Which of these 13 crystals that contain aluminium has an effective hole mass of 0.30 mₑ, within 0.02 mₑ? We calculate the effective hole mass for one candidate at a time, using PBEsol in VASP.

The table below lists the minimum direct gap for each candidate, taken from earlier calculations.

```json
[
  {"candidate": "Al3InSb4 (P-4m2)", "minimum direct gap (eV)": 0.922},
  {"candidate": "AlIn4P5 (R3m)", "minimum direct gap (eV)": 0.891},
  {"candidate": "Al5Ga5C6N2 (P3m1)", "minimum direct gap (eV)": 1.005},
  {"candidate": "Al4Bi2O9 (Pbam)", "minimum direct gap (eV)": 2.680},
  {"candidate": "Sc4AlIn3N8 (Pm)", "minimum direct gap (eV)": 1.242},
  {"candidate": "ScAl2InN4 (R-3m)", "minimum direct gap (eV)": 2.306},
  {"candidate": "AlGaCdSe4 (I-4)", "minimum direct gap (eV)": 1.776},
  {"candidate": "ScAlN2 (P-6m2)", "minimum direct gap (eV)": 1.749},
  {"candidate": "Sc3AlIn2N6 (Cm)", "minimum direct gap (eV)": 1.453},
  {"candidate": "AlAgS2 (I-42d)", "minimum direct gap (eV)": 1.832},
  {"candidate": "LiAlPF (P6_3mc)", "minimum direct gap (eV)": 1.660},
  {"candidate": "Na2LiAlH6 (Fm-3m)", "minimum direct gap (eV)": 2.626},
  {"candidate": "AlGa3SbAs3 (Pmm2)", "minimum direct gap (eV)": 0.306}
]
```

Earlier results tell us something useful about crystals that contain aluminium: when the minimum direct gap is larger, the effective hole mass is mostly larger as well. This guides which candidate we pick.

Our first candidate, AlGa3SbAs3, gives 0.07 mₑ. To bring the value up, we go to a crystal with a larger minimum direct gap: AlIn4P5, at 0.891 eV. This gives 0.17 mₑ. With a straight line through the last two results, the target should be at a minimum direct gap of about 1.651 eV. Nearest to that among the rest is LiAlPF, at 1.660 eV, which gives 0.28 mₑ. We have found our crystal, so the search is finished.